For 12 crystals of space group Pmc2_1, the task is to find one whose mean nearest-neighbour distance equals 2.3506 Å within 0.0200 Å, by calculating the mean nearest-neighbour distance of single candidates in VASP with PBEsol. For guidance, the mean atomic mass of every candidate, known in advance, is tabulated below.

```
candidate  mean atomic mass (u)
Zn2AgBiO4                 63.95
NiRuGe2                   76.26
ZrNiSi2                   51.52
ZnAlNO                    30.59
PtIrGe2                  133.14
MgCuO2                    29.96
TiIrSi2                   74.06
Pt4Si3Ge                 117.15
Ga2PN                     46.11
ZnBeS2                    34.63
Zn2TeSe                   84.33
CoAgSiGe                  66.88
```

Among crystals of space group Pmc2_1, a higher mean atomic mass has mostly been found together with a larger mean nearest-neighbour distance in earlier results, and the search is guided accordingly.

Starting with NiRuGe2, a value of 2.3838 Å was obtained. To bring the value down, the search moved to a lower mean atomic mass: CoAgSiGe, with 66.88 u, gave 2.3485 Å. This crystal reproduces 2.3506 Å within the tolerance and is therefore the one that was looked for.